Minimum optical phonon frequency across crystals of space group R3: looking for a match to the target

Among 10 crystals of space group R3, the task is to find one with a minimum optical phonon frequency of 73.5 cm⁻¹, within 3.0 cm⁻¹. Candidates were run with r2SCAN+D3(BJ) in the unnamed plane-wave code, one by one. The candidates are listed below together with their mean atomic mass, which was already available.

| candidate | mean atomic mass (u) |
|---|---|
| Pt3Te5Se | 145 |
| AlGa4InP6 | 51 |
| Sc2GaInO6 | 37 |
| ScGaIn2O6 | 44 |
| Hf3SeS5 | 86 |
| Ti2AlCuO6 | 28 |
| Sn3SeS5 | 66 |
| Zr3SeS5 | 57 |
| Zr3Te5Se | 110 |
| Ti3SeS5 | 43 |

Earlier results for crystals of space group R3 show that those with a higher mean atomic mass mostly have a lower minimum optical phonon frequency. This guides the choice of the next candidate.

1. Starting with ScGaIn2O6, the calculated minimum optical phonon frequency is 141.5 cm⁻¹.
2. The result lies above the target. We therefore moved to a higher mean atomic mass and tried Zr3Te5Se (110 u), which gives 68.0 cm⁻¹.
3. Below the target, so the search turns to a lower mean atomic mass. For Hf3SeS5, with a mean atomic mass of 86 u, the result is 57.5 cm⁻¹.
4. Here Hf3SeS5 moved the result away from the target, against expectation from the rule of thumb. The mean atomic mass alone does not settle it, and we go on. Since the value is too low, the next candidate should have a lower mean atomic mass. That is Sn3SeS5, at 66 u, and it yields 73.5 cm⁻¹.

That matches the target of 73.5 cm⁻¹, and the search ends with this crystal.